We searched for the pressure that brings the volume per atom of AgPtRu2 (P3m1) to 13.892 Å³ within 0.030 Å³, using LDA in SIESTA 5.4.2. The possible settings are 0, 4, 8 and 12 GPa, and no others.

The first run, at 12 GPa, gives 13.713 Å³.

So far the result is too low, and pressure lowers the volume per atom. The search therefore moves to 8 GPa, with 13.879 Å³. This lies close enough to the target of 13.892 Å³, and the search is complete after two runs.